This section determines the pressure at which ReO3 (ReO3 type) has a mean nearest-neighbour distance of 1.865 Å, to within 0.002 Å, using PET-OMat-S calculations in UPET. I could run the calculations only at the following settings: 0, 5, 10 and 15 GPa.

At 5 GPa, the first calculation yielded 1.882 Å.
The last result was too high, and because pressure usually brings the atoms closer together, the following run used 10 GPa. It returned 1.871 Å.
According to a linear estimate, the target lies at about 12.7 GPa. The run at 15 GPa, as close to this as the settings allow, gave 1.860 Å.
The search ended without a match. The target of 1.865 Å falls between the results for the neighbouring settings 10 GPa and 15 GPa, but both lie outside the tolerance. I report 15 GPa as the closest, at 1.860 Å, and linear interpolation places the target near 12.7 GPa.